It was to be determined at which biaxial strain in the (11-20) plane the volume per atom of Al2SbAs (R3m) comes to 25.567 Å³ within 0.050 Å³. Calculations were performed with UPET at the PET-OMAD-S level. Calculations can be performed only at the following settings: -1, 0, +1 and +2 %.

At 0 %, a value of 25.934 Å³ was obtained in the first run. A value that is too high has been obtained up to this point. Since stretching a crystal usually gives it more volume, the setting -1 % is selected next, and the result is 25.597 Å³. The target of 25.567 Å³ is thus met within the tolerance, and the search is ended after two runs.